Search for a target band gap among crystals that contain phosphorus

Among 11 crystals that contain phosphorus, one with a band gap of 0.241 eV within 0.050 eV is sought. Each candidate is calculated separately using r2SCAN+D3(BJ) in VASP. Structural relaxation had been carried out beforehand with r2SCAN. The table lists the mean atomic mass of the candidates, which is already available.

```
candidate   structure  mean atomic mass (u)
CdSnP2          I-42d                    73
In6AsP5          C222                    77
InBP2             R3m                    47
MgPbAsP    I2_12_12_1                    84
InSiP             R3m                    58
AlSiP             R3m                    29
Ga2SbP            R3m                    73
In7Sb2P5          R3m                    86
In2SbP            R3m                    96
GaSiP             R3m                    43
In5As4P           R3m                    90
```

Among crystals that contain phosphorus, a higher mean atomic mass has mostly gone together with a smaller band gap in earlier results, and the choice was made accordingly. Starting with GaSiP, the calculated band gap is 1.253 eV. Since the value is too high, the next candidate should have a higher mean atomic mass. MgPbAsP (84 u) is chosen and gives 0.464 eV. From the last two results, a linear estimate gives roughly 96 u for the mean atomic mass. The candidate left that comes nearest is In2SbP (96 u). It gives 0.000 eV. A straight line through the last two results puts the target at a mean atomic mass of about 90 u. Of the crystals left, In5As4P comes nearest, at 90 u, and gives 0.218 eV. The search ends here, as this crystal fits the target. In total, four runs were made.